## Locating the pressure at which Pb2TeSe (P4/mmm) attains a given mean nearest-neighbour distance

The pressure at which the mean nearest-neighbour distance of Pb2TeSe (P4/mmm) attains 3.168 Å, within 0.003 Å, was located by means of PBE calculations in CP2K. Runs are available at 0, 1, 2 and 3 GPa and at no other settings.

An initial calculation at 1 GPa returned 3.191 Å. The next setting, 3 GPa, was selected on physical grounds: the value so far was too high, and pressure usually brings the atoms closer together. This run gave 3.149 Å. From a linear estimate through the last two runs, the target should be reached at roughly 2.1 GPa. At 2 GPa, the closest accessible setting, the value was 3.169 Å. With this value inside the tolerance, the search was concluded.